The aim is to determine the pressure at which the product of resistivity and mean free path of HfN (rock salt) reaches 6.36 ×10⁻¹⁶ Ω m² to within 0.01 ×10⁻¹⁶ Ω m². The question is addressed through calculations with PBEsol in the unnamed code. Runs were possible at 0, 5, 10 and 20 GPa only, and the discussion below is confined to these settings.

Beginning at 20 GPa, the first run returns 6.24 ×10⁻¹⁶ Ω m².

An extreme setting was chosen for the first run, and the result falls short of the target. Consequently the search is confined to one side of the range. The next run, at 10 GPa, returns 6.36 ×10⁻¹⁶ Ω m².

The result agrees with the target of 6.36 ×10⁻¹⁶ Ω m² to within the tolerance, so no further runs are required.